Target density for SiSn (R3m): scan of biaxial strain in the (0001) plane

Which biaxial strain in the (0001) plane gives SiSn (R3m) a density of 4.382 g/cm³ within 0.005 g/cm³? Runs with PET-OMat-S in UPET 0.3.1 answer this. Runs are possible only at -1.5, -1, -0.5 and 0 %.

At -0.5 %: 4.411 g/cm³. 0 % comes next, because the value is too high and stretching a crystal usually lowers its density. It yields 4.380 g/cm³. The search is complete after two runs, as this result lies within tolerance. Interpolation between runs puts exactly 4.382 g/cm³ at about -0.032 %.